### Picking a crystal by its band gap among crystals that contain magnesium

We search 10 crystals that contain magnesium for a band gap of 2.266 eV, within 0.100 eV, calculating one candidate after another with LDA in Quantum ESPRESSO. The mean atomic mass of each candidate is already known and listed here.

```
candidate    structure  mean atomic mass (u)
MgZnSe2            R3m                  61.9
Mg3Cd5O8            Pm                  47.7
MgCdTe2           P3m1                  98.0
MgZn2Se3          P3m1                  65.3
Mg2TiSn3O10         Cm                  38.3
MgC2            rutile                  16.1
CaMg2BiN        P4/mmm                  62.3
MgAu         CsCl type                 110.6
Mg8SeS7           P3m1                  31.1
Mg2Sn            P-62m                  55.8
```

Among crystals that contain magnesium, a higher mean atomic mass has mostly gone with a smaller band gap in earlier results. That guides which candidate we try.

The first calculation, for MgZnSe2, gives a band gap of 1.574 eV.

That is too low, so the next pick has a lower mean atomic mass: Mg3Cd5O8, at 47.7 u. It gives 0.267 eV.

Mg3Cd5O8 broke the pattern and moved away from the target. Mean atomic mass is only a guide, and we continue the search. Since that is too low, we choose MgC2, with a lower mean atomic mass of 16.1 u, and obtain 2.252 eV.

That matches the target 2.266 eV within the tolerance, so this is the crystal we wanted.